### CuO (P4_2/mmc): finding the share of O replaced by N that gives the wanted density of states near the Fermi level

The question is at what share of O replaced by N the density of states near the Fermi level of CuO (P4_2/mmc) reaches 0.57 states/eV per atom, to within 0.01 states/eV per atom. It is answered by calculations with WC in SIESTA. Before these calculations, all structures were relaxed with PBE. We can run at 0, 6.25, 12.5 and 25 % and at no other settings.

At 6.25 % the calculation returns 0.54 states/eV per atom. Too low so far. A second run at 25 % is needed to see which way to move. Result: 0.45 states/eV per atom. Drawing a straight line through the last two points puts the target near 0.0 %. We run the nearest available setting, 0 %, and get 0.56 states/eV per atom. Inside the tolerance, so no further runs are needed. Three runs in all.